Which of the 11 crystals that contain indium has a band gap of 2.374 eV, to within 0.080 eV? The band gap is calculated for one candidate at a time with PBE in FLEUR. These calculations start from structures that had already been relaxed with PBEsol.

For all candidates, the mean atomic mass is available in advance:

| candidate | structure | mean atomic mass (u) |
|---|---|---|
| InAuO | Cmme | 109 |
| InAuTe2 | P3m1 | 142 |
| Al2GaInN4 | P4/mmm | 37 |
| BaIn2AgPd | I4mm | 116 |
| YAl2InO6 | R32 | 35 |
| NaInS2 | R-3m | 50 |
| ScInN2 | Pm | 47 |
| GaInNi4Sn2 | Pmmm | 82 |
| BaInAs | P3m1 | 109 |
| Ga2In2AsP3 | Amm2 | 67 |
| InGeP | P6_3/mmc | 73 |

Earlier results for crystals that contain indium show that those with a higher mean atomic mass mostly have a smaller band gap, and this guides the choice of the next candidate.

The search starts with GaInNi4Sn2. Its band gap comes out at 0.000 eV. The result lies below the target. We therefore move to a lower mean atomic mass and try YAl2InO6 (35 u), which gives 2.376 eV. The value is close enough to 2.374 eV, so this is the crystal required.